The task is to find the biaxial strain in its plane at which HfTeSe (single layer) has a film height of 3.218 Å, within 0.020 Å. The runs use PBE in GPAW. Runs can be done only at 0, +1.2, +2.4 and +4.8 %.

To begin, 0 % is tried, giving 3.356 Å.

At the outermost setting the value was already too high. The remaining settings therefore all lie on one side, and +2.4 % comes next, giving 3.261 Å.

The value moved toward the target without reaching it. Going further, to +4.8 %, gives 3.176 Å.

Conclusion: no setting meets the target. +2.4 % and +4.8 % are neighbours, and the target of 3.218 Å falls between their results without either coming within the tolerance. Closest is +4.8 % at 3.176 Å, and linear interpolation puts the target near +3.6 %.